# Pressure as a means to set the transverse speed of sound of ZnO (zinc blende)

This section finds the pressure at which ZnO (zinc blende) has a transverse speed of sound of 2.558 km/s, within 0.010 km/s. The runs use PET-OMAD-S in UPET. Values can be obtained at 0, 1.5, 3 and 6 GPa, but not in between.

The first run, at 0 GPa, gives 2.593 km/s. Too high a result at the end of the range leaves only one direction open. The first run gave such a result. The next run therefore uses 1.5 GPa. It yields 2.536 km/s. Between 0 GPa and 1.5 GPa there is no further setting. The target of 2.558 km/s falls between their results, but neither lies within the tolerance. So the search stops here. The closer one is 1.5 GPa, giving 2.536 km/s. A linear estimate places the target at about 0.9 GPa.